**Choice of share of O replaced by S for a target mean nearest-neighbour distance in CaO (rock salt)**

This entry determines, by revPBE+D3(BJ) calculations in Quantum ESPRESSO, the share of O replaced by S at which CaO (rock salt) attains a mean nearest-neighbour distance of 2.6520 Å within 0.0200 Å. For this question I am restricted to runs at 0, 25, 50, 75 and 100 %.

At 0 % the result is 2.3887 Å. The first run used a setting at one end of the available range, and its result was too low. Only the settings on one side of it are left, so I run 25 % next. It gives 2.5281 Å.

A linear estimate from the last two runs puts the target near 47 %. I run at 50 %, the closest available setting, and get 2.6383 Å. The result falls inside the tolerance, and I stop the search at this point.

The table below gathers every run from this entry, in the order I carried them out.

| share replaced (%) | mean nearest-neighbour distance (Å) |
|---|---|
| 0 | 2.3887 |
| 25 | 2.5281 |
| 50 | 2.6383 |